W3Si4Ge2 (Cm): pressure required for a given density

Question: at which pressure does the density of W3Si4Ge2 (Cm) reach 10.81 g/cm³, within 0.02 g/cm³? Answered by calculations with PET-OMAD-S in UPET. Only the settings 0, 2, 4 and 8 GPa are available for calculation.

First result, at 0 GPa, is 10.75 g/cm³. The value so far is too low. Since pressure raises the density, the next setting is 2 GPa, on the side this indicates. It gives 10.86 g/cm³. Search ended without a match. Adjacent settings 0 GPa and 2 GPa bracket 10.81 g/cm³, yet neither is within the tolerance. The nearer result is that of 2 GPa, 10.86 g/cm³. By linear interpolation, the target would be reached at about 1.1 GPa.